Screening crystals of two elements for a target density

Using the unnamed code with RPBE+D3(BJ), we calculate the density of 13 crystals of two elements, one at a time, until one reaches 8.74 g/cm³ within 0.20 g/cm³.

The candidates and their known mean atomic mass are as follows.

```
candidate,structure,mean atomic mass (u)
HgSe,zinc blende,140
BP,zinc blende,21
CdS,zinc blende,72
GaSb,zinc blende,96
AlNi,CsCl type,43
CdTe,zinc blende,120
BN,zinc blende,12
GaN,zinc blende,42
FePt,P4/mmm,125
HgTe,zinc blende,164
PbF2,fluorite,82
CoO,rock salt,37
ZrC,rock salt,52
```

For crystals of two elements, earlier results suggest that the density is mostly higher where the mean atomic mass is higher, and the search follows this trend. We start with BP, which gives 3.27 g/cm³. Since the value falls short, we try GaSb, whose mean atomic mass is higher at 96 u. It gives 6.19 g/cm³. A linear estimate from the last two points suggests a mean atomic mass near 161 u. Of those left, HgTe, at 164 u, comes closest and yields 8.71 g/cm³. That matches the target of 8.74 g/cm³, so this is the crystal sought.